For Al2GaInO6 (R3) we set out to find the biaxial strain in the (0001) plane at which its volume per atom reaches 9.918 Å³, within 0.020 Å³, by calculation with PET-OMat-S in UPET. The calculations could only be carried out at -1.6, -0.8, 0, +0.8 and +1.6 %, so the answer has to be read from these settings.

Our starting point was 0 %, where the calculation gave 10.121 Å³. Since stretching a crystal usually gives it more volume, and the value found so far was too high, the search shifted to -1.6 %, where the result was 9.910 Å³. This lies within the tolerance, so the search ended here after two runs.